We sought the biaxial strain in the (010) plane at which the volume per atom of Si2GeSnO8 (Imm2) reaches 9.75 Å³, within 0.03 Å³, using rigid-ion Morse calculations in LAMMPS 22 Jul 2025. Runs can be performed at -2, -1, 0, +1 and +2 %, and at no other setting.

A first calculation at -2 % yielded 9.28 Å³. So far the result is too low. It is known that stretching a crystal usually gives it more volume. The search therefore moves to 0 %. There the value is 9.54 Å³. A straight line through the last two runs reaches the target at about +1.6 %. The nearest available setting is +2 %, which gave 9.80 Å³. The target lies between the results at 0 % and +2 %, so the next run was at +1 %, between them. It gave 9.67 Å³. The search ends without a suitable setting. The neighbouring settings +1 % and +2 % bracket the target of 9.75 Å³. Both results lie outside the tolerance. The nearer result is 9.80 Å³, obtained at +2 %. Linear interpolation places the target at about +1.6 %.